# The surface energy of films with (11-20) faces: a search for a target value

Here we search among crystals. There are 11 films with (11-20) faces to choose from. We want a surface energy of 0.774 J/m² (within 0.070 J/m²). Each calculation uses VASP 6.6.1 with PBEsol and covers one candidate.

The table below lists the mean nearest-neighbour distance for each candidate. These values come from earlier calculations.

| candidate | crystal structure | film | mean nearest-neighbour distance (Å) |
|---|---|---|---|
| WN(11-20) | WC type | 8.5 Å | 2.1226 |
| ZnAlPS(11-20) | R3m | 9.6 Å | 2.2947 |
| AlGaInSb3(11-20) | P3m1 | 6.7 Å | 2.6843 |
| ZnHgTeSe(11-20) | P3m1 | 12.9 Å | 2.5154 |
| Cd2TeSe(11-20) | R3m | 11.1 Å | 2.6495 |
| Al3In2P5(11-20) | R3m | 6.0 Å | 2.3950 |
| InAgSe2(11-20) | R-3m | 3.9 Å | 2.4546 |
| NiTeSe(11-20) | P3m1 | 3.7 Å | 2.3419 |
| Ti2NO(11-20) | R-3m | 9.0 Å | 2.0223 |
| HfMoN2(11-20) | P-6m2 | 8.9 Å | 2.0954 |
| HgSe(11-20) | wurtzite | 10.9 Å | 2.6150 |

We can use a trend seen in films with (11-20) faces. Those with a larger mean nearest-neighbour distance mostly have a lower surface energy.

First up: HgSe(11-20). We get a surface energy of 0.167 J/m². Since the value is too low, a crystal with a smaller mean nearest-neighbour distance is chosen next. This is InAgSe2(11-20), with 2.4546 Å, and it gives 0.228 J/m². To bring the value up, the next candidate has a smaller mean nearest-neighbour distance: ZnAlPS(11-20) (2.2947 Å). The result is 0.754 J/m². That is our crystal. In total we made three runs.